The aim is a volume per atom of 12.78 Å³ for ScNi2 (cubic Laves), within 0.04 Å³. The pressure required is searched for with PBEsol in VASP. No settings other than 0, 2.5, 5 and 10 GPa were considered in the runs.

Starting at 0 GPa, a value of 13.18 Å³ is obtained. So far the value is too high. 5 GPa is tried next, since pressure lowers the volume per atom. It gives 12.79 Å³. With this, the tolerance is satisfied. In total, two runs were made.